Strain along [11-20] under uniaxial stress needed for a chosen volume per atom in Li2TaNbO6 (R-3)

Target: a volume per atom of 10.49 Å³ for Li2TaNbO6 (R-3), within 0.02 Å³. I vary the strain along [11-20] under uniaxial stress and calculate with PET-MAD-S 1.6, using UPET 0.3.1. I can only run the calculation at -3, -1.5, 0, +1.5 and +3 %.

First run, at -3 %: 10.39 Å³.
I need to correct a value that is too low. Given that stretching a crystal usually gives it more volume, the setting to try is -1.5 %. It yields 10.48 Å³.
That is within the tolerance, so I stop here.